### Screening crystals that contain nickel by mean nearest-neighbour distance

Which of 9 crystals that contain nickel has a mean nearest-neighbour distance of 2.4180 Å, within 0.0090 Å? We calculate the mean nearest-neighbour distance for one candidate at a time, with PBE in VASP.

The mean atomic mass of every candidate is already known. The table lists it.

| candidate | mean atomic mass (u) |
|---|---|
| Ni2Cu3 (P4/mmm) | 61.60 |
| NiSn4 (Ccce) | 106.71 |
| Ni2ReSn (Heusler) | 105.58 |
| Co2NiPdPt2 (C2/m) | 112.19 |
| Al4Ni3 (C2/m) | 40.57 |
| MnFe2Ni7Pd2 (Pmm2) | 65.86 |
| Li3Ni3CuO8 (R-3m) | 25.90 |
| FeNi3 (Pmmm) | 57.98 |
| FeNi2Ge (P4/mmm) | 61.47 |

Among crystals that contain nickel, a higher mean atomic mass mostly goes with a larger mean nearest-neighbour distance, as earlier results show. This guides our next pick.

Candidate one is Co2NiPdPt2. The calculation gives 2.6316 Å.

Too high. MnFe2Ni7Pd2 has a lower mean atomic mass, 65.86 u. Its result is 2.5343 Å.

We need a lower value, so we move to a lower mean atomic mass. FeNi3 has 57.98 u and gives 2.4878 Å.

A straight line through the last two results puts the target at a mean atomic mass of about 46.15 u. Al4Ni3 comes nearest among those left, with 40.57 u. It gives 2.4171 Å.

That matches the target of 2.4180 Å, and we stop here after four runs.